Target: a volume per atom of 22.54 Å³ ± 0.50 Å³, among 8 crystals that contain lithium. Each volume per atom is calculated individually with PBEsol in the unnamed plane-wave code. For all candidates, the mean atomic mass is known in advance:

| candidate | mean atomic mass (u) |
|---|---|
| KLi7O4 (P-43m) | 12.64 |
| Li3N (P6/mmm) | 8.71 |
| Li2VO2F (C2/m) | 19.30 |
| Li3BiSe3 (R3c) | 66.67 |
| LiGdSe2 (R-3m) | 80.53 |
| LiTa2Mo (Heusler) | 116.20 |
| LiVI2F (P2/m) | 66.14 |
| Li4CuAg3S4 (I-42m) | 45.26 |

Earlier results for crystals that contain lithium show that those with a higher mean atomic mass mostly have a larger volume per atom. This guides the choice of the next candidate.

1. The search begins with KLi7O4, whose volume per atom is 9.90 Å³.
2. The value falls short. LiGdSe2, with a higher mean atomic mass of 80.53 u, is tried next and gives 22.67 Å³.

It is the crystal that was looked for, found after two runs.